**Finding the biaxial strain in the (10-10) plane that gives ZnHgSe2 (P3m1) the wanted in-plane stress**

Our question is this: which biaxial strain in the (10-10) plane brings the in-plane stress of ZnHgSe2 (P3m1) to -1.6 GPa, to within 0.2 GPa? To find out, we run calculations with LDA in CP2K 2026.2. The available settings are -1.6, -0.8, +0.8 and +1.6 %, and runs can only be done at these values.

For a start, we try +0.8 %, which gives 0.7 GPa. Our result is too high, so we need to move the setting. We know that more stretching needs more tensile stress. That points us to -0.8 %, which gives -0.7 GPa. If we draw a straight line through the last two results, it hits the target at about -1.83 %. We run the nearest available setting, -1.6 %, and get -1.5 GPa. This falls within the tolerance, so the search is finished.